**HfNb3Si4 (Pmmm): reaching a target lattice parameter c by varying the pressure**

Search for HfNb3Si4 (Pmmm): at what pressure is the lattice parameter c equal to 7.49 Å, within 0.01 Å? Each run is a PET-MAD-S 1.6 calculation in UPET 0.3.1. Runs are available only at 0, 4, 8, 12 and 16 GPa.

First run: 12 GPa, giving 7.41 Å. So far the value is too low. The search moves to 8 GPa because pressure usually shortens the lattice parameters. Result: 7.45 Å. The last two runs, joined by a straight line, point to about 4.0 GPa. The closest available setting is 4 GPa, which gives 7.49 Å. This meets the target of 7.49 Å. No further runs.